Our aim is to find the biaxial strain in the (001) plane at which Cs2ZrI6 (Fm-3m) has a strain normal to the plane of 1.27 %, within 0.20 %. To this end we carry out a series of PBEsol calculations in Quantum ESPRESSO 7.5. In answering this, we are restricted to the settings at which a run can be made, namely -1.6, -0.8, +0.8 and +1.6 %.

Starting at +1.6 %, we obtain -1.71 %.

To correct a value that is too low, we use the fact that a crystal that is stretched in a plane usually gets thinner across it. It points to -0.8 % as the next setting, for which we find 0.80 %.

By a linear estimate from the last two runs, the target should lie at about -1.25 %. The run at -1.6 %, the nearest setting available, gives 1.57 %.

The target of 1.27 % falls between the results for -1.6 % and -0.8 %, two adjacent settings, and neither is close enough to count. We therefore report the closer one, -1.6 %, with 1.57 %, and note that a linear estimate puts the target at about -1.29 %.

It is helpful to see the whole sequence at once, so the table below gives each run described above in the order in which it was carried out.

| strain (%) | normal strain (%) |
|---|---|
| 1.6 | -1.71 |
| -0.8 | 0.80 |
| -1.6 | 1.57 |